**Memo: pressure needed to reach a target density for BiFeO3 (R3c)**

The task is to locate the pressure at which BiFeO3 (R3c) reaches a density of 8.40 g/cm³, with a tolerance of 0.02 g/cm³. Calculations were done with PBE in GPAW 26.7.0. Runs are available only at 0, 1.5, 3, 4.5 and 6 GPa.

A first calculation at 3 GPa returns 8.34 g/cm³. The value so far is too low. Since pressure raises the density, the next run moves to 6 GPa, which gives 8.55 g/cm³.

A straight line through the last two runs reaches the target at about 3.9 GPa. The nearest available setting is 4.5 GPa, which gives 8.45 g/cm³. Since the results for 3 GPa and 4.5 GPa enclose the target of 8.40 g/cm³ and both lie outside the tolerance, no available setting works. Of the two, 4.5 GPa is closer, giving 8.45 g/cm³. A straight line between them meets the target near 3.8 GPa.